Using PBE in GPAW, the biaxial strain in its plane was adjusted from run to run to bring the minimum direct gap of AlN (single layer) to 3.558 eV, within 0.009 eV. The available settings are limited to -1.6, -0.8, 0, +0.8 and +1.6 %.

At 0 %, the starting point, the result is 3.612 eV.

The value is above the target. With only one point the direction is unclear, so +0.8 % is tried next, giving 3.563 eV. The setting +0.8 % gives 3.563 eV, which is close enough to 3.558 eV. This concludes the search, after two runs.